Finding a crystal with a given formation energy among crystals that contain gallium

Our task is to find, among 8 crystals that contain gallium, a crystal with a formation energy of -0.28 eV/atom, within 0.03 eV/atom. Each candidate is calculated in turn with PBEsol, using VASP 6.6.1. To steer the search we use the mean atomic mass, which is already known for every candidate, as shown in the table below.

| candidate | mean atomic mass (u) |
|---|---|
| Ga4N (Pm-3m) | 59 |
| AlGa3Bi4 (P-43m) | 134 |
| YGa2BN4 (Cm) | 37 |
| Al2Ga2SbP3 (P3m1) | 51 |
| ScAlGa2N4 (R3m) | 33 |
| TiMn2Ga5 (I4/mmm) | 63 |
| Ga3InSb4 (Pmm2) | 101 |
| Ga3In3As5P (P1) | 80 |

For crystals that contain gallium, earlier results suggest that the mean atomic mass and the formation energy tend to rise together: a higher mean atomic mass mostly comes with a higher formation energy. This helps us choose among the candidates.

1. The first candidate is AlGa3Bi4, and the calculation gives a formation energy of 0.07 eV/atom.
2. Since the result is too high, Ga3InSb4 comes next. Its mean atomic mass of 101 u is lower. The calculation gives -0.10 eV/atom.
3. A linear estimate from the last two results places the target near a mean atomic mass of 66 u. Among those left, TiMn2Ga5 comes closest with 63 u, and the calculation gives -0.30 eV/atom.

The result lies close enough to the target of -0.28 eV/atom, and this crystal is therefore the one sought.